At which biaxial strain in the (001) plane does the volume per atom of Ru3WO8 (P2/m) come to 10.88 Å³, within 0.01 Å³? Calculations with r2SCAN, performed in VASP, are used to answer this. Calculations are available only at the following settings: 0, +1.5, +3 and +4.5 %.

The starting point is +4.5 %. The result there is 10.94 Å³. With the result too high, the next setting is chosen on the side indicated by physics: stretching a crystal usually gives it more volume. The run at +1.5 % returns 10.82 Å³.

Using a linear estimate from the last two runs, the target lies at about +3.0 %. The nearest available setting, +3 %, gives 10.89 Å³. The result is close enough to the target, and the search stops after three runs.